At which share of Bi replaced by P does the lattice parameter a of InBi (P4/nmm) reach 4.764 Å, within 0.020 Å? Calculations with PBEsol in GPAW answer this. The possible settings are 0, 25, 50, 75 and 100 %. Values between them were not calculated.

The search starts at 100 %. This gives 4.496 Å. A result that is too low at an extreme setting leaves settings on one side only. The search therefore continued with 50 %. This run gave 4.616 Å.

The direction was right, but the step was too short. A run at 0 % follows. The result is 4.872 Å. A linear estimate from the last two runs puts the target near 21 %. The closest setting is 25 %, which gives 4.774 Å. This is within the tolerance, and the search ended.